So here's the problem: of 9 crystals of space group Fmm2, which one has a Young's modulus of 280 GPa, to within 4 GPa? We'll compute the Young's modulus one candidate at a time, with PBEsol in VASP 6.6.1.

We can start from what earlier calculations tell us, namely the formation energy of each candidate:

| candidate | formation energy (eV/atom) |
|---|---|
| Al3Cu2Sn | -0.096 |
| In2CdSnAs2P2 | -0.137 |
| Zn2Cd2SeS3 | -0.672 |
| Si3Ge2C3 | 0.286 |
| Al2Ga2SbAs3 | -0.288 |
| Cs2TeBr3Cl3 | -1.319 |
| Mg2ZnHgTe2S2 | -0.704 |
| Si3Sn | 0.192 |
| Na4Mg2SeS3 | -1.095 |

Earlier results for crystals of space group Fmm2 show that those with a higher formation energy mostly have a higher Young's modulus. That gives us a way to choose the next candidate. Let's begin with Al2Ga2SbAs3. Its Young's modulus is 95 GPa. Since that's too low, we look for a higher formation energy. For Si3Sn the formation energy is 0.192 eV/atom, and the result is 92 GPa. Against what the rule of thumb suggests, Si3Sn takes us further from the target, which shows the formation energy isn't the whole story. Since that's too low, we look for a higher formation energy. For Si3Ge2C3 the formation energy is 0.286 eV/atom, and the result is 281 GPa. That is within the tolerance, so this crystal is the one we were looking for, found after three runs.